The target is a lattice parameter c of 7.682 Å ± 0.010 Å for LuPb2AsO6 (P4/mmm). The required pressure is found from PBEsol runs in VASP. The accessible settings are restricted to 0, 5, 10, 15 and 20 GPa.

At 0 GPa, the result is 7.819 Å.

Because pressure usually shortens the lattice parameters, a value that is too high points to 10 GPa. It gives 7.680 Å. This meets the target of 7.682 Å within tolerance, ending the search after two runs.